# Setting the density of Ga4InAs5 (R3m) by variation of pressure

The pressure giving a density of 5.431 g/cm³ ± 0.030 g/cm³ for Ga4InAs5 (R3m) is sought. Runs are made with PET-OMat-S in UPET. The available settings are limited to 0, 2, 4 and 8 GPa.

The search begins at 0 GPa, which gives 5.105 g/cm³.

Because pressure raises the density, and the value obtained so far is too low, the search was moved to 4 GPa. This run gave 5.430 g/cm³.

This meets the target of 5.431 g/cm³ within the tolerance. No further runs were made.